Goal: find the share of Ga replaced by Al at which the band gap of Ga6SbAs3P2 (Cm) reaches 0.67 eV, within 0.04 eV. We run PBEsol calculations in Quantum ESPRESSO 7.5. The only settings we can calculate are 0, 33.3, 50, 83.3 and 100 %.

The run at 100 % gives 1.03 eV.

Since the first run already uses an extreme setting and its value is too high, the search can only move one way. 50 % is next and gives 0.68 eV.

That lies close enough to 0.67 eV, and the search ends after two runs.